Using the unnamed code with r2SCAN, the surface energy was computed candidate by candidate to find which of 13 films with (100) faces that contain titanium comes to 1.955 J/m² within 0.040 J/m². The mean nearest-neighbour distance of each candidate, known from earlier calculations, is listed in the following table.

```
candidate        crystal structure    film  mean nearest-neighbour distance (Å)
LiTiO2(100)               I4_1/amd   6.1 Å                                1.970
HfTi3(100)                    Imm2   9.0 Å                                2.817
Ti2BC(100)                  P2_1/m   8.7 Å                                2.011
ZrTiO4(100)                   Pmma   3.9 Å                                1.895
TiTaSi2Ge2(100)                 C2   6.4 Å                                2.564
LaTiO3(100)                   Pnma  11.2 Å                                2.049
TiWO5(100)                  Pmn2_1   3.8 Å                                1.771
HfTi5N6(100)                  C2/m  12.9 Å                                2.087
HfTiSi3Ge(100)                  C2   4.3 Å                                2.491
Sr2TiO4(100)                I4/mmm   5.8 Å                                2.092
KLaTi2O6(100)                I-42m   8.2 Å                                1.999
TiWO4(100)                    Pmma   3.9 Å                                1.850
ZrTiSi3Ge(100)                  C2   8.7 Å                                2.518
```

Since, for films with (100) faces that contain titanium, a larger mean nearest-neighbour distance has mostly been found together with a higher surface energy, this trend served as a guide for the choice.

For TiWO5(100), the first candidate, the result is 0.548 J/m². Below target. Next is HfTi3(100), chosen for its larger mean nearest-neighbour distance (2.817 Å), with the result 1.961 J/m². The search thus ends with this crystal, which meets the target within the tolerance.